This search covers 10 crystals of space group P3m1, and the aim is a Debye temperature of 177.41 K within 10.00 K. Candidates are calculated one by one with PET-MAD-S 1.6 in UPET. The table below lists the mean atomic mass, already known, for each candidate.

<table>
<tr><th>candidate</th><th>mean atomic mass (u)</th></tr>
<tr><td>TaVGe</td><td>101.51</td></tr>
<tr><td>Zn2CdTe2Se</td><td>96.22</td></tr>
<tr><td>Hg4Te2SeS</td><td>146.07</td></tr>
<tr><td>AlBSbP</td><td>47.63</td></tr>
<tr><td>ScTaInC</td><td>88.18</td></tr>
<tr><td>Zn2CdHgS4</td><td>71.50</td></tr>
<tr><td>CuPtIrRu</td><td>137.98</td></tr>
<tr><td>Ge7C</td><td>65.05</td></tr>
<tr><td>Pb3TeSeS</td><td>143.37</td></tr>
<tr><td>Sc2AlGa3N6</td><td>34.18</td></tr>
</table>

Among crystals of space group P3m1, a higher mean atomic mass has mostly gone with a lower Debye temperature in earlier results. The choice of candidates follows this trend.

The first candidate is AlBSbP, with a Debye temperature of 454.41 K.

The value lies above the target, so the search turns to a higher mean atomic mass and takes TaVGe, at 101.51 u. This gives 284.68 K.

Drawing a straight line through the two latest results gives a mean atomic mass of about 135.56 u. Among the remaining crystals, CuPtIrRu (137.98 u) is nearest, with a result of 350.56 K.

The result for CuPtIrRu moved away from the target, against the rule of thumb, so the mean atomic mass is not all that counts. The search continues. Since the result is above the target, the next candidate has a higher mean atomic mass. The choice is Hg4Te2SeS (146.07 u), which gives 130.67 K.

A straight line through the last two results puts the target at a mean atomic mass of about 144.35 u. Of those left, Pb3TeSeS comes nearest (143.37 u), and it gives 183.68 K.

This crystal is the one the search was looking for, found after five runs.